# Finding the pressure at which TaMo5N6 (C2/m) reaches a set lattice parameter a

Using PBE in SIESTA, I search for the pressure that gives TaMo5N6 (C2/m) a lattice parameter a of 12.433 Å, with a tolerance of 0.003 Å. Only the following settings can be used for a run: 0, 2, 4 and 6 GPa.

I start at 0 GPa, which gives 12.489 Å. So far the result has been too high. Pressure usually shortens the lattice parameters, which is why I chose 2 GPa for the next run. The result was 12.469 Å. A straight line through the last two runs reaches the target at about 5.6 GPa. The nearest available setting is 6 GPa, which gives 12.433 Å. That is within the tolerance, so the search stops here.